The question is at which biaxial strain in the (100) plane the band gap of Na4TeO5 (P-1) reaches 2.126 eV, within 0.008 eV. I answered it with PBE calculations in VASP 6.6.1. Runs are restricted to the following settings: -3.6, -2.4, -1.2 and 0 %.

Starting at 0 %, the result is 1.959 eV. The first result, taken at the outermost setting, was under the target. The search can only move one way from there, so -1.2 % followed, giving 2.017 eV. From the last two runs, a linear estimate lands at about -3.5 %. At -3.6 %, the closest setting available, the result is 2.126 eV. That meets the target within the tolerance, and the search ends there.